We want the biaxial strain in the (001) plane at which the volume per atom of PbTe (NiAs type) reaches 35.218 Å³, within 0.100 Å³, and we find it with r2SCAN calculations in VASP 6.6.1. The runs are limited to -4.5, -3, -1.5 and 0 %, and nothing in between.

Running first at -3 %, we get 34.227 Å³.

Right now we are too low. Here the physics helps: stretching a crystal usually gives it more volume. That points us to -1.5 %, which gives 34.842 Å³.

We take a linear estimate through the last two runs: about -0.6 %. The nearest available setting, 0 %, gives 35.455 Å³.

The target of 35.218 Å³ falls between the results for -1.5 % and 0 %, two neighbouring settings, but neither result lands within the tolerance. The closer one is 0 %, at 35.455 Å³. If we draw a straight line between the two results, it reaches 35.218 Å³ at about -0.6 %.